The density of crystals that contain germanium and the choice of a candidate

Calculations with MACE-MPA-0 in MACE, made for one candidate at a time, are to find which of 12 crystals that contain germanium has a density of 3.77 g/cm³, within 0.20 g/cm³. For all candidates, the mean atomic mass is known beforehand. It is listed below.

```
candidate	structure	mean atomic mass (u)
Ni3PtGe4	Pm	82.71
Ge2SnC3	P3m1	50.00
Si3Ge6Sn	Cm	63.87
SiGeN2O	Cm	28.95
SiGe	Pmc2_1	50.36
Sr4GeTe4Se	R3m	101.25
GeSe2O6	P2_1/c	36.29
AlSiGeO6	P2	24.85
Ge2SnPb	R3m	117.79
HfCo6Si2Ge4	P-6m2	67.60
WMoSi3Ge	P4mm	72.78
CdCu2GeO4	P-3m1	47.02
```

Earlier results for crystals that contain germanium show that those with a higher mean atomic mass mostly have a higher density. This relation guides the choice among the candidates.

The search starts with Ge2SnC3, which gives 5.94 g/cm³.

This is too high, so a crystal with a lower mean atomic mass comes next: AlSiGeO6, with a mean atomic mass of 24.85 u. It gives 2.56 g/cm³.

The last two results, joined by a straight line, point to a mean atomic mass of about 33.85 u. The next candidate is GeSe2O6, whose mean atomic mass of 36.29 u comes closest, and it gives 4.06 g/cm³.

By a linear estimate, a mean atomic mass of about 34.08 u should meet the target. Among the remaining crystals, SiGeN2O lies nearest with 28.95 u. Its result is 3.66 g/cm³.

The value matches 3.77 g/cm³ within the tolerance, so this is the crystal sought.